The search for a given formation energy among crystals of 5 elements

The question considered here is which of 12 crystals of 5 elements reaches a formation energy of -2.6807 eV/atom to within 0.1000 eV/atom. Calculations in MACE with MACE-MPA-0 address it, candidate by candidate.

For each candidate, the volume per atom has been determined in previous calculations, as summarised in the table below.

| candidate | volume per atom (Å³) |
|---|---|
| KLuTaAlO6 (P4mm) | 11.835 |
| Cs4NbBiBr4Cl8 (C2/m) | 40.621 |
| LaY2ScSi4O14 (C2) | 13.366 |
| Li4Zn2SiGeO8 (Pm) | 11.011 |
| GeSnBi2Sb2Se8 (P2) | 29.357 |
| Ba2LaTlCu2O7 (Pmm2) | 15.436 |
| Ba2Ca2CdPd3O8 (P4/mmm) | 16.161 |
| Al2Ga4SbAs2P3 (Cm) | 23.163 |
| Zn2Cd2Ge3SnO12 (R3) | 11.554 |
| BaSr2Sn4PbO12 (P4/mmm) | 14.057 |
| SrYTaZnO6 (F-43m) | 12.836 |
| ZrTiV2Co4Si4 (Pm) | 13.082 |

Among crystals of 5 elements, a larger volume per atom has generally been found to accompany a higher formation energy in earlier results. The selection of candidates is guided accordingly.

The first candidate is KLuTaAlO6, with a formation energy of -3.0070 eV/atom. To raise the result, a candidate with a larger volume per atom is selected, namely Ba2LaTlCu2O7 (15.436 Å³). It yields -1.9613 eV/atom. A straight line through the last two results places the target at a volume per atom of about 12.959 Å³. Of the remaining candidates, SrYTaZnO6 comes nearest, with 12.836 Å³, and it gives -2.7440 eV/atom. As this value is within the tolerance of the target, the search is concluded, and this crystal is the one sought.